We determine the pressure at which the lattice parameter b of TaNbN2 (Pmm2) reaches 2.9214 Å within 0.0009 Å, using AM05 calculations in VASP 6.6.1. Within this study, simulations are restricted to 0, 1.5, 3 and 6 GPa.

At 0 GPa, the initial calculation yields 2.9257 Å. Physical reasoning sets the next step: pressure usually shortens the lattice parameters. As the value is too high, the search continues at 1.5 GPa and obtains 2.9213 Å. Agreement with the target of 2.9214 Å is within the tolerance, which concludes the search after two runs. By interpolation, a value of exactly 2.9214 Å lies at about 1.47 GPa.